**Which of the crystals of three elements has the wanted minimum direct gap**

Here are 13 crystals of three elements. We want one whose minimum direct gap comes to 1.7 eV, within 0.2 eV. Candidates are calculated one after another with rSCAN in VASP. Before these calculations, the structures had already been relaxed with PBE. We already know the mean atomic mass of all candidates. Here it is:

<table>
<tr><th>candidate</th><th>structure</th><th>mean atomic mass (u)</th></tr>
<tr><td>AlGa4Sb5</td><td>I-4m2</td><td>91.47</td></tr>
<tr><td>Sb2Te2Se</td><td>Pm</td><td>115.54</td></tr>
<tr><td>ScGaN2</td><td>P3m1</td><td>35.67</td></tr>
<tr><td>TiSiO4</td><td>P6_3mc</td><td>23.32</td></tr>
<tr><td>Al5Sb4P</td><td>R3m</td><td>65.29</td></tr>
<tr><td>MgZnTe2</td><td>P-4m2</td><td>86.22</td></tr>
<tr><td>ZnPb2S3</td><td>P-3m1</td><td>95.99</td></tr>
<tr><td>SnSiO4</td><td>P2_1</td><td>35.13</td></tr>
<tr><td>BaPdF4</td><td>I4/mcm</td><td>53.29</td></tr>
<tr><td>La2Se2S</td><td>P-6m2</td><td>93.56</td></tr>
<tr><td>KAlH4</td><td>I-4m2</td><td>11.69</td></tr>
<tr><td>LaNbO4</td><td>P-4m2</td><td>49.30</td></tr>
<tr><td>CsPt2Se3</td><td>R-3m</td><td>126.66</td></tr>
</table>

The choice of candidates draws on a trend seen in crystals of three elements. There, a higher mean atomic mass mostly goes with a smaller minimum direct gap.

First up is ScGaN2, with a result of 2.6 eV.

That is too high, so the next candidate should have a higher mean atomic mass. The choice is BaPdF4, whose mean atomic mass is 53.29 u. It gives 1.7 eV.

It lies within the tolerance, so this is the crystal that was sought. The search took two runs.